Problem: at which biaxial strain in the (0001) plane does the band gap of Si3N4 (P31c) reach 6.241 eV, within 0.020 eV? Calculations with HSE06 in VASP answer this. All structures come from an earlier relaxation with PBE, a different method. Only the following settings are available: -2.25, -1.5, -0.75 and 0 %.

A first calculation at -2.25 % yields 6.516 eV. Result of the first run: too high, at an extreme setting. That leaves the settings on one side only. Next: -1.5 %, which gives 6.383 eV. A straight line through the last two runs reaches the target at about -0.70 %. The nearest available setting is -0.75 %, which gives 6.241 eV. That result is close enough to the target of 6.241 eV, and the search stops after three runs.